Finding the biaxial strain in the (0001) plane that gives AgHF2 (R-3m) a chosen density

For AgHF2 (R-3m) I look for the biaxial strain in the (0001) plane at which the density comes to 4.26 g/cm³, within 0.01 g/cm³, using PET-OMat-S+D3(BJ) calculations in UPET. Keep in mind that the only settings I am able to compute are -1, 0, +1 and +2 %.

My first calculation is at 0 %. It gives 4.23 g/cm³. I have a value that is too low. Because stretching a crystal usually lowers its density, the next setting to try is −1 %, and it yields 4.26 g/cm³. That meets the target 4.26 g/cm³ within the tolerance, and I stop.